The gap between filled and empty levels of nitrogen-doped crystals that contain oxygen and the search for a target value

The aim is to find which of 10 nitrogen-doped crystals that contain oxygen has a gap between filled and empty levels of 1.8 eV, within 0.1 eV. The gap between filled and empty levels is calculated for one candidate at a time with r2SCAN in the unnamed code. The change in volume per atom of each candidate is known from earlier calculations and is listed in the table below.

\begin{tabular}{lrrr}
\hline
candidate & crystal structure & defect & change in volume (\%) \\
\hline
SiGeO4 & C222\_1 & N-doped, cell of 24 atoms & 0.8 \\
Ni2SiO4 & spinel & N-doped, cell of 28 atoms & -0.2 \\
Zr2HfTiO8 & P2 & N-doped, cell of 48 atoms & 0.5 \\
Sr2TaGaO6 & I4/m & N-doped, cell of 30 atoms & 0.8 \\
WMoO6 & P4mm & N-doped, cell of 32 atoms & 0.3 \\
La2MgHfO6 & P2\_1/c & N-doped, cell of 40 atoms & 0.5 \\
La2O3 & P6/mmm & N-doped, cell of 30 atoms & 0.8 \\
Ba3SnO & Pm-3m & N-doped, cell of 40 atoms & 0.7 \\
CaSeO4 & I4\_1/a & N-doped, cell of 24 atoms & 1.0 \\
TiNiO3 & R-3 & N-doped, cell of 40 atoms & -0.3 \\
\hline
\end{tabular}

For nitrogen-doped crystals that contain oxygen, earlier results show that a larger change in volume per atom mostly goes with a larger gap between filled and empty levels, and the choice of candidates followed this trend. We start with N-doped WMoO6, which gives a gap between filled and empty levels of 0.0 eV. Because this is too low, we move to a larger change in volume per atom and calculate N-doped CaSeO4, whose change in volume per atom is 1.0 %. This gives 1.8 eV. The search stopped here, since this crystal gives the required value within the tolerance.